# Tuning the mean nearest-neighbour distance of InTe (P-6m2) by biaxial strain in the (0001) plane

This search looks for the biaxial strain in the (0001) plane that gives InTe (P-6m2) a mean nearest-neighbour distance of 2.818 Å, within 0.001 Å. All runs use PBE+D3(BJ) in GPAW 26.7.0. The choice is limited to -1.5, -0.75, 0, +0.75 and +1.5 %. Runs at other settings are not possible.

At 0 %, the first calculation gives 2.815 Å.

The value so far is too low. It is known that stretching a crystal usually moves its atoms apart. So the next setting is +0.75 %. It gives 2.820 Å.

The target of 2.818 Å is not met by any setting. It lies between the results for 0 % and +0.75 %. Both miss the tolerance. +0.75 % gives the closest value, 2.820 Å. Interpolation suggests about +0.45 %.